Tuning the volume per atom of Al4NiPt3 (R3) by biaxial strain in the (0001) plane

Goal: the biaxial strain in the (0001) plane at which the volume per atom of Al4NiPt3 (R3) reaches 13.963 Å³, within 0.010 Å³. Calculations use PET-OMAD-S in UPET 0.3.1. The choice is limited to -0.5, 0, +0.5 and +1 %. Runs at other settings are not possible.

The first run is at 0 %. It gives 13.883 Å³. Stretching a crystal usually gives it more volume. The value so far is too low. So +1 % is tried next. It gives 14.031 Å³. The last two points on a straight line give about +0.54 % for the target. The run goes to +0.5 %, the nearest option, and gives 13.956 Å³. This lies within the tolerance. The search ends.